## Tuning the volume per atom of Co6WMo (P-6m2) by biaxial strain in the (11-20) plane

We search for the biaxial strain in the (11-20) plane that brings the volume per atom of Co6WMo (P-6m2) to 11.531 Å³ within 0.020 Å³, using PBE in VASP. Runs are available at -0.8, 0, +0.8 and +1.6 % and at no other setting.

The search begins at −0.8 %, which gives 11.404 Å³. It is known that stretching a crystal usually gives it more volume. As the present result is too low, the search continues with +0.8 % and finds 11.642 Å³. The last two runs define a straight line that hits the target at about +0.05 %. We calculate at the nearest available setting, 0 %, which gives 11.520 Å³. This falls inside the tolerance, and no further run is needed.